We want to find the biaxial strain in the (0001) plane at which SnGeSiC (R3m) has a volume per atom of 18.609 Å³, to within 0.050 Å³, using PBE in CP2K. The calculations can only be carried out at -3, -2, -1 and 0 %, so the answer has to come from among these settings.

At 0 %, the first calculation yields 19.267 Å³. Our current value is too high. Physics points the way here: stretching a crystal usually gives it more volume. Following that, we moved to −2 % and obtained 18.613 Å³. That is close enough to the target of 18.609 Å³, and no further runs are needed.